The question is which of 9 point defects in crystals that contain sulfur has a change in volume per atom of -0.6 %, within 0.1 %. The change in volume per atom is calculated one candidate at a time with SevenNet-0 in SevenNet. For each candidate, the distance to the site's neighbours is already available from earlier calculations. These values are collected in the following table.

```
candidate     crystal structure                      defect  mean distance to neighbours (Å)
Cr4AlCuS8                 F-43m  Sb-doped, cell of 28 atoms                             2.65
Li2Mg3As2S               P4/mmm  Sb-doped, cell of 32 atoms                             2.91
Zn3Cd3Se2S4                P3m1  Cu-doped, cell of 36 atoms                             2.39
Sr4Se3S                    R-3m   P-doped, cell of 32 atoms                             3.07
ScTlS2                 P6_3/mmc   N-doped, cell of 32 atoms                             2.10
CdAg2SnSe2S2               Fmm2  As-doped, cell of 32 atoms                             2.57
ZnCd5SeS5                  P3m1  Cu-doped, cell of 48 atoms                             2.36
PbS                   rock salt  As-doped, cell of 32 atoms                             3.00
GeS2                      I-42d  Si-doped, cell of 48 atoms                             2.15
```

Among point defects in crystals that contain sulfur, a larger distance to the site's neighbours mostly goes with a larger change in volume per atom. The search uses this rule to choose the next candidate. The calculation for As-doped PbS comes first. It yields 0.3 %. The result exceeds the target. So we choose Sb-doped Cr4AlCuS8, whose distance to the site's neighbours is smaller at 2.65 Å. Its result is 2.7 %. Contrary to expectation, Sb-doped Cr4AlCuS8 moved the result away from the target. The distance to the site's neighbours is only a rough guide. As the value is above the target, Si-doped GeS2 is chosen next for its smaller distance to the site's neighbours of 2.15 Å, and it gives -0.6 %. This crystal meets the requirement. The search ends after three runs.